We sought the pressure at which the volume per atom of Hf2TiMoSi4 (Pmmm) reaches 15.267 Å³ to within 0.040 Å³, using PET-OMAD-S calculations in UPET. Runs are available at 0, 3, 6 and 9 GPa and at no other settings.

The first run was performed at 0 GPa and gave 15.628 Å³.

It is known that pressure lowers the volume per atom. With the current value too high, the search moved to 6 GPa, where the result was 14.993 Å³.

From a linear estimate through the last two runs, the target should be reached at roughly 3.4 GPa. At 3 GPa, the closest accessible setting, the value was 15.291 Å³.

With this value inside the tolerance, the search was concluded.